Here we search 14 crystals of three elements for a formation energy of -2.59 eV/atom, allowing 0.09 eV/atom either way. Every calculation is an HSE06 run in VASP, made for one candidate before moving on.

The mean atomic mass of each candidate is already known and is given in the table below.

```
candidate     structure  mean atomic mass (u)
MgCd2Te3           P3m1                105.32
SiPbO4              I-4                 49.88
NaAlTe2           I-42d                 76.29
ZnGeSe3             R-3                 74.98
Lu2GeTe           I-42d                137.54
Ba3SnO4            Amm2                 74.34
SrZnO2             R-3m                 46.25
Al4CuIr            Pmmn                 60.62
LuVO4            I4_1/a                 48.32
Mg2AuAs         Heusler                 80.13
NaTaO2         P6_3/mmc                 58.98
MgAuSb     half-Heusler                114.35
CaCu2Se2          P-3m1                 65.02
ZrSnO4             Pmm2                 45.66
```

We are guided by earlier results for crystals of three elements: within this group, a higher mean atomic mass mostly goes with a higher formation energy. The search opens with Al4CuIr, which gives -0.50 eV/atom. The result is above the target. The next candidate should have a lower mean atomic mass, and ZrSnO4, at 45.66 u, gives -2.65 eV/atom. With this result we have found the crystal sought, and the search ends.